Search among 12 crystals of two elements for a density of 19.56 g/cm³, within 0.50 g/cm³. Method: PBEsol in ABINIT, one candidate per run.

For each candidate the mean atomic mass is known in advance:

| candidate | structure | mean atomic mass (u) |
|---|---|---|
| CrIr3 | Cu3Au type | 157 |
| LaBi | rock salt | 174 |
| LaAs | rock salt | 107 |
| HfC | rock salt | 95 |
| CoPd | R-3m | 83 |
| Ti2C | R-3m | 36 |
| VAs | CsCl type | 63 |
| MnAu | CsCl type | 126 |
| SiC | P6_3mc | 20 |
| HgS | P3_221 | 116 |
| MnIr | P4/mmm | 124 |
| CdO | rock salt | 64 |

The choice relies on earlier results for crystals of two elements: where the mean atomic mass is higher, the density is mostly higher. The search begins with CoPd, which gives 10.78 g/cm³. That is too low. Next comes a crystal with a higher mean atomic mass: CrIr3, at 157 u. It gives 19.33 g/cm³. This crystal matches the target of 19.56 g/cm³. The search ends after two runs.